## Tuning the biaxial strain in the (001) plane to reach a chosen volume per atom in NaLaRu2O6 (I-42m)

Here is the question. At which biaxial strain in the (001) plane does the volume per atom of NaLaRu2O6 (I-42m) reach 12.10 Å³, within 0.02 Å³? We answer it with SevenNet-0 calculations in SevenNet. The catch is that runs exist for -1.6, -0.8, 0, +0.8 and +1.6 % and for nothing in between.

The first run is at 0 %. It gives 12.01 Å³.

Right now we are too low. From physics, stretching a crystal usually gives it more volume. So the next run should use +0.8 %. That run gives 12.09 Å³. This is close enough to 12.10 Å³. We are done, after two runs.